The aim is to find, among 10 crystals of space group P3m1 that contain phosphorus, one with an elastic constant C11 of 112 GPa to within 3 GPa. Each candidate is calculated in turn with LDA in SIESTA. For each candidate, the mean nearest-neighbour distance is known from earlier calculations and is shown below.

| candidate | mean nearest-neighbour distance (Å) |
|---|---|
| Mg2HgAsP | 2.66 |
| Be2PI | 2.17 |
| NaLi5P2 | 2.49 |
| AlSiPS | 2.29 |
| AlInP2 | 2.40 |
| Ga2InAs2P | 2.45 |
| Mg2ZnAsP | 2.56 |
| MgCd2AsP | 2.67 |
| Ca2PI | 2.87 |
| MgZnPI | 2.41 |

For crystals of space group P3m1 that contain phosphorus, earlier results link a larger mean nearest-neighbour distance to a lower elastic constant C11 in most cases. Candidates are picked with this in mind.

We begin with Ga2InAs2P, which gives 127 GPa. The result exceeds the target. We move to a larger mean nearest-neighbour distance and take Mg2ZnAsP (2.56 Å), which yields 128 GPa. With Mg2ZnAsP, the result moved away from the target despite its mean nearest-neighbour distance. The mean nearest-neighbour distance is therefore not all that counts, and we continue. To bring the value down, the next candidate has a larger mean nearest-neighbour distance. This is MgCd2AsP at 2.67 Å, giving 111 GPa. The result is close enough to 112 GPa, and this crystal completes the search.